This section follows a search for the pressure that brings the lattice parameter a of CaClF (P4/nmm) to 3.8148 Å, with a tolerance of 0.0050 Å, based on PBEsol runs in Quantum ESPRESSO. Runs are available at 0, 2, 4 and 6 GPa and at no other settings, which means the setting in question can only be one of these.

A first calculation at 0 GPa yields 3.8449 Å.
It is known that pressure usually shortens the lattice parameters. With the current value too high, this pointed the search toward 2 GPa, and the run there gave 3.8133 Å.
The result is within the tolerance of the target, which concludes the search.